Which of 12 crystals that contain sulfur has an effective hole mass of 0.316 mₑ, within 0.020 mₑ? To find out, the effective hole mass was calculated for one candidate after another with OFR2 in VASP 6.6.1.

Earlier calculations give the minimum direct gap for every candidate, as shown in the following table.

| candidate | minimum direct gap (eV) |
|---|---|
| Mg5Se4S (Immm) | 2.145 |
| Ba5Se4S (Immm) | 2.166 |
| Cu2HgSiS4 (I-42m) | 0.508 |
| CdPb2SeS2 (P-3m1) | 0.892 |
| MgPb2SeS2 (P-3m1) | 0.975 |
| ScCdPS (R3m) | 2.247 |
| Na2AlGaS4 (I-4) | 3.335 |
| AlCdPS (R3m) | 2.000 |
| ScAgS2 (P3m1) | 2.047 |
| Cd6SeS5 (P3m1) | 0.892 |
| HgPb2SeS2 (P-3m1) | 0.773 |
| AlGaAu2S4 (I-4) | 0.504 |

In earlier results for crystals that contain sulfur, the minimum direct gap and the effective hole mass mostly rise together, with a larger minimum direct gap going with a larger effective hole mass, and this guided the choice.

The first candidate is HgPb2SeS2, and its effective hole mass comes out as 0.500 mₑ. As this is too high, a crystal with a smaller minimum direct gap was needed, and AlGaAu2S4, at 0.504 eV, gives 0.322 mₑ. This is within the tolerance, so this crystal is the one that was being looked for.